Among 10 crystals of the Cu3Au type, one with a volume per atom of 12.222 Å³, within 0.300 Å³, is sought. The volume per atom is obtained with PET-OMat-S in UPET 0.3.1, one candidate per run. The mean atomic mass is already known for every candidate and is listed below.

| candidate | mean atomic mass (u) |
|---|---|
| TiCo3 | 56.2 |
| TaPd3 | 125.1 |
| V3Ge | 56.4 |
| MnBe3 | 20.5 |
| GdPt3 | 185.6 |
| PrTl3 | 188.5 |
| TiRh3 | 89.1 |
| NbCo3 | 67.4 |
| TiIr3 | 156.1 |
| Fe3Sb | 72.3 |

For crystals of the Cu3Au type, earlier results link a higher mean atomic mass with a larger volume per atom in most cases. Candidates are picked on that basis.

The first candidate is TiCo3, with a volume per atom of 11.410 Å³. To bring the value up, Fe3Sb is calculated next, with a higher mean atomic mass of 72.3 u. It yields 13.647 Å³. Fitting a straight line to the last two points gives a target mean atomic mass near 62.0 u. NbCo3, with 67.4 u, is the nearest candidate left and gives 12.102 Å³. After three runs, NbCo3 gives 12.102 Å³ and meets the target.